## A search among films that contain phosphorus for a prescribed ionisation energy

The aim is to identify, from 14 films that contain phosphorus, a crystal whose ionisation energy equals 2.7 eV with a tolerance of 0.1 eV. Candidates are calculated one after another with PBE in GPAW. The candidates are listed below together with their mean nearest-neighbour distance, as obtained in earlier calculations.

```
candidate        crystal structure                    film  mean nearest-neighbour distance (Å)
Al2PN(11-20)                  P3m1                   7.0 Å                                 1.98
In5AsP4(100)                  Imm2                   8.5 Å                                 2.56
BaAl2P2(11-20)            P6_3/mmc                   4.0 Å                                 2.48
InP(110)               zinc blende                  16.9 Å                                 2.56
AlInP2(11-20)                  R3m                   4.1 Å                                 2.37
Al5As3P2(110)                    –  10 Å, P at the surface                                 2.41
ZnP2O6(001)                   C2/c                   4.7 Å                                 1.58
Li4CdP2(11-20)                R-3m                   6.6 Å                                 2.44
Na3P(0001)                P6_3/mmc                  17.7 Å                                 2.90
CaCd2P2(11-20)               P-3m1                   4.3 Å                                 2.64
Al3AsP2(010)                  Imm2                  17.6 Å                                 2.39
In3AsP2(010)                  Imm2                  19.2 Å                                 2.58
K3P(0001)                 P6_3/mmc                   5.1 Å                                 3.42
Al3SbAsP(11-20)               P3m1                   4.1 Å                                 2.40
```

Previous results for films that contain phosphorus reveal an inverse correlation: those with a larger mean nearest-neighbour distance mostly exhibit a lower ionisation energy. This informs the order of evaluation. We begin with In3AsP2(010), for which the ionisation energy is 5.0 eV. The result is above the target, so Na3P(0001), with a larger mean nearest-neighbour distance of 2.90 Å, is calculated next and gives 2.7 eV. As this matches the target within the tolerance, the crystal sought has been found and the search terminates.